## Identifying, among crystals of space group C2/m, a crystal with the required density

There are 12 crystals of space group C2/m to choose from, and the aim is a density of 8.3 g/cm³, within 0.3 g/cm³. Each candidate's density is computed separately at the PBE level in VASP 6.6.1. The following table lists the known mean atomic mass of all candidates.

| candidate | mean atomic mass (u) |
|---|---|
| Zr2TaMoC4 | 63 |
| Y4NbBi2SbS14 | 65 |
| Sc2Ga2SiO8 | 30 |
| MgZrO3 | 33 |
| FeNi6 | 58 |
| AlInS3 | 48 |
| Ga2Pt3Sb2 | 138 |
| Mg4SiGeO8 | 23 |
| LaTiFe4Si4 | 52 |
| ScIn2Cu3O6 | 47 |
| HfTi2N3 | 53 |
| Zr2Hf3C5 | 78 |

The choice is guided by earlier results for crystals of space group C2/m, in which the density is mostly higher where the mean atomic mass is higher. For MgZrO3, the first crystal calculated, the density is 4.1 g/cm³. To raise the result, a candidate with a higher mean atomic mass is needed, and Zr2Hf3C5 (78 u) is calculated next, giving 10.1 g/cm³. This is too high, so a crystal with a lower mean atomic mass is taken next: FeNi6, whose mean atomic mass is 58 u. It gives 8.8 g/cm³. The next candidate, HfTi2N3, has a lower mean atomic mass, namely 53 u, since the last result was too high. Its value is 8.4 g/cm³. The result agrees with the target of 8.3 g/cm³ to within the tolerance, so this crystal is the one required.